**A target Young's modulus among crystals of space group P-6**

Which of 12 crystals of space group P-6 has a Young's modulus of 327 GPa, within 10 GPa? We calculate the Young's modulus for one candidate at a time with PET-OMat-S in UPET. From earlier calculations, the volume per atom of each candidate is already known, and the table below lists these values.

| candidate | volume per atom (Å³) |
|---|---|
| Ca3Ag3AsP2 | 20.75 |
| NbVC2 | 11.12 |
| Ca3Ag3SbP2 | 21.96 |
| Ta2Nb2CrWN6 | 11.11 |
| Ca3Ag3BiP2 | 22.51 |
| Ba3Sr3V2N6 | 22.98 |
| Pd3Pt3SiGe2 | 15.48 |
| HfTi5O6 | 10.87 |
| Ru4SiGe | 14.14 |
| Ti6AlBSb | 16.27 |
| Ba3Sr3Zn2N6 | 21.35 |
| Pd3Pt3Si2Ge | 15.06 |

Within crystals of space group P-6, earlier results show the volumes per atom and Young's moduli mostly moving in opposite directions, with a larger volume per atom usually meaning a lower Young's modulus. This is what guides our choice.

The first candidate is Ca3Ag3BiP2, and its Young's modulus comes out as 77 GPa. To bring the result up, we choose HfTi5O6, whose volume per atom is smaller at 10.87 Å³. The calculation gives 350 GPa. A straight line through the last two results puts the target at a volume per atom of about 11.85 Å³. Of the candidates left, NbVC2 comes nearest (11.12 Å³), and it gives 251 GPa. The value is too low. Ta2Nb2CrWN6 has a smaller volume per atom, namely 11.11 Å³, so it comes next, giving 325 GPa. This is the crystal we were looking for, and the search ends here.